The aim is to identify, among 15 crystals that contain zinc, one whose minimum optical phonon frequency equals 33.53 cm⁻¹ within 5.00 cm⁻¹. Each candidate is calculated separately in VASP using PBEsol.

The following table lists the bulk modulus of the candidates, taken from previous calculations.

```
candidate     structure  bulk modulus (GPa)
ZnPdF6              R-3                39.4
MgZnHg2Se4         Pmm2                53.3
Na2ZnSnSe3S          Cm                33.9
MgZnCu2         Heusler               103.1
MgZnO2           Pmc2_1               132.8
VZn3         Cu3Au type               134.7
Mg2ZnCdO4          P4mm               156.2
ZnCd4Se2S3         Imm2                59.8
ZnSnAsP            P3m1                61.6
LaZnPd2        P6_3/mmc                95.9
ZnGeAsP            P3m1                69.6
ZrZnCu2         Heusler               138.5
ZnBe3Se2S2          R3m                82.0
ZnPt             P4/mmm               205.2
Mg2Zn2CdTe5       I-4m2                42.4
```

Earlier results for crystals that contain zinc show that those with a higher bulk modulus mostly have a higher minimum optical phonon frequency. This trend guides the choice of the next candidate.

For the first candidate, ZnSnAsP, the calculation yields 49.79 cm⁻¹. Too high, so Mg2Zn2CdTe5 is tried next, with a lower bulk modulus of 42.4 GPa. Its result is 35.59 cm⁻¹. With this result inside the tolerance, the crystal sought has been found after two runs.